Question: at which biaxial strain in the (0001) plane does the volume per atom of In6Sb5As (P3m1) reach 36.91 Å³, within 0.08 Å³? We answer this with PET-OMat-S calculations in UPET. Runs can be done at 0, +1, +2 and +3 % and nowhere else. Any answer has to come from one of these settings.

We start at 0 %. The result is 35.36 Å³. The search stands at a value that is too low. It is known that stretching a crystal usually gives it more volume. Following that, the next setting is +1 %. It gives 35.85 Å³. A straight line through the last two runs reaches the target at about +3.2 %. The nearest available setting is +3 %, which gives 36.89 Å³. That is close enough to 36.91 Å³. We stop after three runs.